Among 9 crystals of four elements, which one reaches a band gap of 1.8 eV within 0.1 eV? The band gap is calculated for a single candidate at a time, using PBE0 in VASP 6.6.1. All structures used here had first been relaxed with PBEsol.

The mean atomic mass needs no new calculation. The values for all candidates are these:

| candidate | mean atomic mass (u) |
|---|---|
| SrC2S2N2 (C2/c) | 29.11 |
| ScAl3Ga2N6 (Cm) | 29.12 |
| Cu2HgSiSe4 (I-4) | 83.96 |
| Al6SbAsP4 (Cm) | 40.21 |
| MgZnCd2Te4 (P3m1) | 103.11 |
| Sr2ScBiO6 (C2/c) | 52.52 |
| GaCuW2O8 (P2) | 52.41 |
| Rb2Sn2BrCl5 (Cmmm) | 66.55 |
| ZrHfTi2O8 (C222) | 41.12 |

Within crystals of four elements, earlier results show the mean atomic masses and band gaps mostly moving in opposite directions, with a higher mean atomic mass usually meaning a smaller band gap. This is what guides our choice.

Al6SbAsP4 goes first, with a band gap of 2.5 eV. That is too high, so next comes a crystal with a higher mean atomic mass: GaCuW2O8, whose mean atomic mass is 52.41 u. It gives 2.1 eV. A straight line through the last two results puts the target at a mean atomic mass of about 61.56 u. Of the candidates left, Rb2Sn2BrCl5 comes nearest (66.55 u), and it gives 1.9 eV. So this is the crystal in question, and no further candidates need to be checked.